Runs with PBEsol in VASP 6.6.1 are used to find the thickness of a film with (001) faces at which KI (rock salt) has a mean nearest-neighbour distance of 3.468 Å, to within 0.001 Å. Calculations are available only at the following settings: 7, 10.5, 14 and 17.5 Å.

At 10.5 Å, the first run yields 3.481 Å. The value is too high. As a single run gives no direction, a second is made at 14 Å, giving 3.486 Å. The last step went the wrong way, so the next run is at 7 Å, on the other side. It gives 3.468 Å. This is within the tolerance, and the search ends after three runs.